# Finding the strain along [010] under uniaxial stress that gives Mg3Zn2S5 (Immm) the right mean nearest-neighbour distance

Calculations with PET-OMat-S in UPET are used to track down the strain along [010] under uniaxial stress at which the mean nearest-neighbour distance of Mg3Zn2S5 (Immm) comes to 2.5669 Å, allowing a margin of 0.0030 Å. Because runs can only be performed at -3, -2, -1 and 0 %, the question comes down to choosing among these settings.

A first calculation at -3 % yields 2.5173 Å.

It is known that stretching a crystal usually moves its atoms apart. Since the value found so far is too low, the search shifts accordingly to -2 %, where the result is 2.5432 Å.

A straight line through the last two runs reaches the target at about -1.1 %. The nearest available setting is -1 %, which gives 2.5606 Å.

Heading the right way but not yet far enough, the search pushes on to 0 %, where the result is 2.5683 Å.

That is within the tolerance, so the search ends there, after four runs.